In this exercise, we search 14 crystals that contain barium for one with a density of states near the Fermi level of 0.232 states/eV per atom, to within 0.030 states/eV per atom. Each candidate is calculated separately with PBEsol in VASP.

From earlier calculations we already know the volume per atom of every candidate. Here they are:

```
candidate           structure  volume per atom (Å³)
Ba2CuCl2O2             I4/mmm                19.254
Ba2ReWO6                Fm-3m                12.951
BaYFeCuO5                P4mm                12.462
BaSrMn2O5                Pmmm                12.794
BaFeO3               P6_3/mmc                13.086
BaPt3O6                  Cmmm                12.939
BaTiS3       cubic perovskite                21.652
CsBa                     C2/m                76.614
BaInSb                 I4_1md                34.917
Ba3Zr3Sn2C2             P-4m2                25.064
BaAg2As2               I4/mmm                22.692
BaLaMg4                 F-43m                29.737
Ba2CaReS6                I4/m                23.963
BaMg2Si2               I4/mmm                23.217
```

Earlier results for crystals that contain barium show that those with a larger volume per atom mostly have a higher density of states near the Fermi level. We use this to guide the choice.

We start with Ba2ReWO6. Its density of states near the Fermi level is 0.334 states/eV per atom.

The value is too high, so we choose BaYFeCuO5, which has a smaller volume per atom of 12.462 Å³. The calculation gives 0.248 states/eV per atom.

That meets the target of 0.232 states/eV per atom within the tolerance, so this is the crystal we wanted.